The strain along [1-100] under uniaxial stress at which the mean nearest-neighbour distance of Si3Ge2Sn (P3m1) reaches 2.421 Å, within 0.001 Å, was determined from PET-MAD-S 1.6 calculations performed with UPET. No runs are possible at settings other than -2, -1, 0, +1 and +2 %.

A first run at 0 % gave 2.430 Å. The value obtained so far was too high. Since stretching a crystal usually moves its atoms apart, the search moved to −1 %, which gave 2.425 Å. A linear estimate based on the last two results places the target near −1.8 %. The closest available setting is −2 %, at which 2.419 Å was obtained. Although the target of 2.421 Å is bracketed by the results for the neighbouring settings −2 % and −1 %, both deviate from it by more than the tolerance. The best agreement is found for −2 %, with 2.419 Å. By linear interpolation, the target would be reached at roughly −1.7 %.